Search over biaxial strain in the (110) plane for the maximum zone-centre phonon frequency without LO shift of Bi2SeO2 (I4/mmm)

Bi2SeO2 (I4/mmm), maximum zone-centre phonon frequency without LO shift. Want 427 cm⁻¹, within 1 cm⁻¹. Will scan biaxial strain in the (110) plane. PET-OMAD-S calculations in UPET 0.3.1. The available settings are 0, +1.2, +2.4 and +3.6 %. Nothing in between can be run.

First calculation at 0 % gives 410 cm⁻¹. The first run used the setting at one end of the range. Its value was too low. Only settings on one side are left, so +1.2 % is next. It gives 420 cm⁻¹. From a straight line through the last two results: about +2.0 %. Nearest setting, +2.4 %, gives 427 cm⁻¹. Close enough to 427 cm⁻¹. Search done after three runs.